Which of the films with (100) faces that contain silicon has the wanted work function

Out of 12 films with (100) faces that contain silicon, we want the one with a work function of 2.981 eV, within 0.060 eV. Calculations use PBEsol in GPAW and treat one candidate at a time. The table below lists the mean nearest-neighbour distance for each candidate, taken from earlier calculations.

```
candidate        crystal structure                     film  mean nearest-neighbour distance (Å)
Ta3SiAs2P3(100)                  –  12 Å, Si at the surface                               2.5166
FeCoSi2(100)                  P2_1                    4.4 Å                               2.2730
Ti2SiC(100)                   Imm2                    4.4 Å                               2.0994
HfSi(100)                     Pnma                   10.3 Å                               2.5431
Mn2SiGe(100)                  P2_1                   13.7 Å                               2.3396
HfSi2(100)                    Cmcm                    7.3 Å                               2.5061
HfTiSi2Ge2(100)                 C2                    8.7 Å                               2.5665
ZrPtSi2(100)                Pmn2_1                    8.1 Å                               2.5320
CoAuSiGe(100)               Pmn2_1                    5.4 Å                               2.3253
TiNbSi3Ge(100)                  C2                    4.2 Å                               2.5576
BaSrSi4(100)                 I-4m2                    9.0 Å                               2.6172
WSiGe(100)                    Cmcm                    9.2 Å                               2.5405
```

Among films with (100) faces that contain silicon, a larger mean nearest-neighbour distance has so far mostly gone with a smaller work function. This guides the choice of the next candidate.

Our first candidate, Mn2SiGe(100), gives 4.367 eV. The value exceeds the target, so BaSrSi4(100), with a larger mean nearest-neighbour distance of 2.6172 Å, comes next and gives 3.002 eV. The search ends here, since this is the crystal we wanted.